Looking for the biaxial strain in the (001) plane that puts the volume per atom of Fe2Ni8PdPt (P2/m) at 12.35 Å³ to within 0.02 Å³, using PBE calculations in VASP. The available settings are limited to 0, +1, +2 and +3 %, and the answer must be sought among these.

The first run, at 0 %, gives 11.90 Å³. The value so far is too low. Since stretching a crystal usually gives it more volume, the next run uses +2 %, which gives 12.19 Å³. The linear estimate says about +3.1 %. We ran the nearest available setting, +3 %, and got 12.36 Å³. That is within the tolerance, so the search stops here after three runs.